### NiAuSn2 (P-6m2): finding the biaxial strain in the (0001) plane that gives the wanted density

The task: find the biaxial strain in the (0001) plane at which NiAuSn2 (P-6m2) has a density of 10.14 g/cm³, within 0.03 g/cm³. We use PBE in Quantum ESPRESSO for each run. Pick from -3.6, -2.4, -1.2 and 0 %. Those are the only settings we can run.

We start at -3.6 %. The result is 10.38 g/cm³.

With the value too high, we look to what we know: stretching a crystal usually lowers its density. This points to -1.2 %, which gives 10.19 g/cm³.

The last step helped but did not reach the target. We go further, to 0 %. It gives 10.06 g/cm³.

The settings -1.2 % and 0 % are neighbours, and the target of 10.14 g/cm³ lies between their results. Neither result is within the tolerance, though. The closest is -1.2 %, with 10.19 g/cm³. A straight line between the two results reaches the target at about -0.7 %.